## Setting the strain normal to the plane of FeCo2Si (Heusler) by adjusting the biaxial strain in the (001) plane

Using PBEsol in GPAW 26.7.0, we look for the biaxial strain in the (001) plane that brings the strain normal to the plane of FeCo2Si (Heusler) to 1.6 %, within 0.2 %. Only the settings -1, -0.5, +0.5 and +1 % are available for runs.

The first run, at +0.5 %, gives -0.7 %. As a crystal that is stretched in a plane usually gets thinner across it, and the result so far is too low, -1 % is tried next. It yields 1.7 %. The result lies within the tolerance, which ends the search after two runs. An interpolation between the runs puts exactly 1.6 % at roughly -0.938 %.